This search addresses the biaxial strain in the (001) plane at which SiC (zinc blende) attains a minimum direct gap of 6.29 eV (tolerance 0.01 eV), using PySCF 2.15.1 at the B3LYP level. All calculations were carried out on structures previously relaxed with PBE. The accessible settings were limited to 0, +1, +2 and +3 %, and no intermediate values were considered.

The search is started at +2 %, where 6.32 eV is obtained. This exceeds the target, and with only one run available the direction of change is unknown. A run at +1 % gives 6.36 eV. A linear estimate from the last two runs places the target near +2.8 %, so the closest available setting, +3 %, is used next and yields 6.29 eV. The result falls within the tolerance, and the search was terminated at this point.